Target: a band gap of 1.165 eV, within 0.090 eV. The candidates are 12 crystals that contain aluminium. We run HSEsol calculations in VASP, one crystal after another. The geometries come from an earlier relaxation with PBE.

For all candidates, the mean atomic mass is known in advance:

```
candidate     structure  mean atomic mass (u)
Al2In4P3N3           Cm                  54.0
AlIn3As4             Cm                  83.9
AlIn5N6              R3                  57.1
Sc2AlN3           P-3m1                  26.5
Al2InAs3           Imm2                  65.6
AlGa2InSbAs3         Cm                  78.5
Al2Ga2SbAs3        Cmm2                  67.5
ScAlGaN3           Imm2                  30.6
Al2GaInN4          P3m1                  36.8
MgAlGaO4            R3m                  26.4
SrAl2SnO6          Imm2                  35.6
Al3GaB2As6           Cm                  51.8
```

Among crystals that contain aluminium, a higher mean atomic mass mostly goes with a smaller band gap. This comes from earlier results. It helps us pick the next candidate.

The first candidate is MgAlGaO4. Its band gap comes out as 4.352 eV.

Above target. The next choice is AlGa2InSbAs3, with a higher mean atomic mass of 78.5 u. Its result is 0.805 eV.

A straight line through the last two results puts the target at a mean atomic mass of about 73.2 u. Of the remaining candidates, Al2Ga2SbAs3 comes nearest (67.5 u). It gives 1.004 eV.

A straight line through the last two points hits the target near a mean atomic mass of 58.6 u. The best remaining match is AlIn5N6, at 57.1 u. Its result is 1.127 eV.

This crystal meets the target of 1.165 eV within the tolerance. We stop here, after four runs.